Which strain along [001] under uniaxial stress gives BaCrSb2 (I4/mmm) a volume per atom of 31.27 Å³, within 0.02 Å³? Runs with PET-OMat-S in UPET 0.3.1 settle it. Runs are possible only at the following settings: -1.5, -0.75, 0, +0.75 and +1.5 %.

The first run, at 0 %, gives 31.19 Å³. So far the result is too low. Because stretching a crystal usually gives it more volume, the search moves to +1.5 %, which gives 31.35 Å³.

A straight line through the last two runs reaches the target at about +0.75 %. The nearest available setting is +0.75 %, which gives 31.27 Å³. The result lies within the tolerance, so no further run is needed.